For B2O3 (R-3c), the number of layers giving a band gap of 4.736 eV, within 0.030 eV, was sought. The runs used rev-vdW-DF2 in Quantum ESPRESSO 7.5. Runs were available for 1, 2, 3 and 4 layers, and only for these.

The run at 3 layers came first and yielded 4.833 eV.

A second run was made at 4 layers, because the value was too high and one run did not show the direction. This run gave 4.754 eV. The result lay within the tolerance of the target, so no further runs were made.